Surface energy across films that contain zinc: a search for a target value

Which of 9 films that contain zinc has a surface energy of 0.524 J/m², within 0.030 J/m²? We calculate the surface energy candidate by candidate with PET-OMAD-S+D3(BJ) in UPET. Earlier calculations give the mean nearest-neighbour distance for every candidate, as the following table shows.

```
candidate,crystal structure,film,mean nearest-neighbour distance (Å)
ZnO(10-10),wurtzite,11.2 Å,1.911
Zn2Cd2TeS3(11-20),P3m1,10.1 Å,2.382
ZnCdF4(100),Cmmm,13.9 Å,2.043
ZnSe(11-20),wurtzite,7.9 Å,2.378
MgZn2SeS2(11-20),P3m1,3.9 Å,2.277
Mg3ZnO4(110),P4/mmm,4.3 Å,2.091
ZnSnAs2(110),I-42d,8.3 Å,2.466
Zn3Se2S(100),Cmc2_1,5.9 Å,2.331
ZnGeN2(010),P2_1/c,6.4 Å,1.836
```

Among films that contain zinc, a larger mean nearest-neighbour distance has mostly gone together with a lower surface energy in earlier results, and the search makes use of this. For Zn2Cd2TeS3(11-20), the first candidate, we obtain a surface energy of 0.420 J/m². Too low. Next comes Zn3Se2S(100), with a smaller mean nearest-neighbour distance of 2.331 Å. We obtain 0.662 J/m². A straight line through the last two results puts the target at a mean nearest-neighbour distance of about 2.360 Å. Among the remaining candidates ZnSe(11-20) comes nearest (2.378 Å), and it gives 0.615 J/m². The search ends here without a match. The results so far and the search rule place the wanted mean nearest-neighbour distance between 2.378 Å and 2.382 Å, but none of the untried candidates falls in that range. The closest value comes from ZnSe(11-20), at 0.615 J/m².